**Finding the biaxial strain in the (11-20) plane that gives TiAl (WC type) the wanted volume per atom**

At what biaxial strain in the (11-20) plane does TiAl (WC type) reach a volume per atom of 16.568 Å³, within 0.020 Å³? To find out, I run calculations with PBE in VASP 6.6.1. The setup allows runs at -1.6, -0.8, 0, +0.8 and +1.6 %, with no settings in between or beyond these.

Starting at 0 %, the calculation gives 16.683 Å³. The value so far is too high. Since stretching a crystal usually gives it more volume, the next run moves to -0.8 %, which gives 16.619 Å³. A linear estimate from the last two points puts the target near -1.44 %. I run at -1.6 %, the closest setting, and get 16.556 Å³. With this result inside the tolerance, the search is complete after three runs.